Which biaxial strain in the (001) plane gives Li2CN2 (I4/mmm) the desired in-plane stress

The goal is an in-plane stress of -0.3 GPa for Li2CN2 (I4/mmm), within 0.1 GPa. We vary the biaxial strain in the (001) plane and calculate with PET-OMat-S in UPET 0.3.1. Calculations are available only at -1, -0.5, +0.5 and +1 %.

We start at -1 %. This gives -0.7 GPa.

So far the value is too low. The next setting is -0.5 %, chosen because more stretching needs more tensile stress. It gives -0.3 GPa.

The tolerance is met, and the search ends here.